## InS (single layer): finding the biaxial strain in its plane that gives the wanted film height

I want to know at which biaxial strain in its plane the film height of InS (single layer) reaches 5.14 Å, within 0.01 Å. I answer this with PET-OMat-S calculations in UPET 0.3.1. The available runs cover 0, +0.8, +1.6 and +2.4 % and nothing in between.

Starting at +1.6 %, I obtain 5.11 Å. The result lies below the target. I do not yet know which way to go, so I try +0.8 %, which gives 5.14 Å. That is within the tolerance, so I ended the search here after two runs.